The task is to tune the biaxial strain in the (0001) plane for ZnCdSe2 (R3m) until its density is 5.534 g/cm³, give or take 0.010 g/cm³. Each run is a PBEsol calculation in Quantum ESPRESSO 7.5. Runs are possible only at 0, +1, +2 and +3 %.

First run: +1 %. Result: 5.464 g/cm³.

The current result is too low. We know that stretching a crystal usually lowers its density. So we move to 0 %. The result there is 5.533 g/cm³.

The tolerance is met, and no further run is needed.